## A target minimum direct gap among crystals that contain oxygen

Here's a search through 12 crystals that contain oxygen for a minimum direct gap of 2.02 eV (tolerance 0.10 eV). Each minimum direct gap is an r2SCAN+SOC calculation in the unnamed plane-wave code, done one candidate at a time. The structures themselves come from an earlier relaxation with PBE, not with the method used here. The mean atomic mass is already known for every candidate:

\begin{tabular}{lrr}
\hline
candidate & structure & mean atomic mass (u) \\
\hline
Si2SnO6 & C222 & 30.10 \\
NbAlO4 & C2/m & 30.65 \\
ZrSiO4 & P2/c & 30.55 \\
LiAuO & I4/mmm & 73.30 \\
LiLaTiO4 & P4/nmm & 36.82 \\
ZrHfSiGeO8 & I-4 & 41.54 \\
Si2GeO6 & C222 & 24.98 \\
CaGa4O7 & C2/c & 35.91 \\
HfSi2O6 & C222 & 36.74 \\
WPbO4 & I4\_1/a & 75.84 \\
WSiO5 & I4mm & 41.70 \\
InGaZnO4 & R3m & 44.85 \\
\hline
\end{tabular}

Looking at earlier results for crystals that contain oxygen, those with a higher mean atomic mass tend to have a smaller minimum direct gap. I used that to pick candidates. The first calculation is for CaGa4O7. It gives 3.07 eV. Too high. Moving to a higher mean atomic mass, the next candidate is InGaZnO4 (44.85 u), which gives 1.56 eV. The linear estimate from the last two results is a mean atomic mass of about 42.13 u. WSiO5 comes closest among those left, with 41.70 u, and gives 1.98 eV. This one meets the target of 2.02 eV, so the search ends here after three runs.